# Share of Ga replaced by Al as a control parameter for the lattice parameter a of GaAs (wurtzite)

This section determines which share of Ga replaced by Al brings the lattice parameter a of GaAs (wurtzite) to 4.0705 Å within 0.0070 Å, using GFN1-xTB in tblite 0.8.0. Calculations are available only at 0, 16.7, 50, 83.3 and 100 %.

At 100 %, the starting point, the value is 3.9271 Å. A value that is too low at the extreme setting of the range leaves only one direction open. The search continued with 50 % and obtained 3.9929 Å. Since the last step did not go far enough, the setting is advanced to 16.7 %, which yields 4.0419 Å. The last step went in the right direction but not far enough, so the next run is made further on, at 0 %. It gives 4.0694 Å. This lies within the tolerance, and the search ends after four runs.